At which biaxial strain in the (110) plane does the volume per atom of HfN (rock salt) reach 10.88 Å³, within 0.03 Å³? PBEsol calculations in the unnamed code are used to find out. The accessible settings are limited to -3.6, -2.4, -1.2 and 0 %.

At 0 %, the first calculation yields 11.40 Å³. The current value is too high. It is known that stretching a crystal usually gives it more volume. Accordingly, −1.2 % comes next and yields 11.24 Å³. A straight line through the last two runs reaches the target at about −3.9 %. The nearest available setting is −3.6 %, which gives 10.90 Å³. That matches the target of 10.88 Å³ within the tolerance, and the search stops here.